Which of 13 crystals of the Cu3Au type has a density of 18.73 g/cm³, within 0.60 g/cm³? I calculated the density for one candidate at a time, using vdW-DF-cx in SIESTA 5.4.2. For every candidate, the mean atomic mass is known in advance:

```
candidate,mean atomic mass (u)
ScAl3,31.48
TaIr3,189.40
CoPt3,161.04
YAl3,42.46
NbIr3,167.39
ScIn3,97.35
MgIn3,92.19
Cu3Pt,96.43
CaSn3,99.05
TiPd3,91.78
NbRh3,100.41
TaRh3,122.42
Ni3Pt,92.79
```

Earlier results for crystals of the Cu3Au type show that those with a higher mean atomic mass mostly have a higher density. I used this to choose the candidates.

The search begins with TiPd3, whose density is 10.51 g/cm³. The result is below the target, so I took CoPt3, with a higher mean atomic mass of 161.04 u. It gives 18.78 g/cm³. So this crystal is the one that was wanted, and no further candidates need to be checked.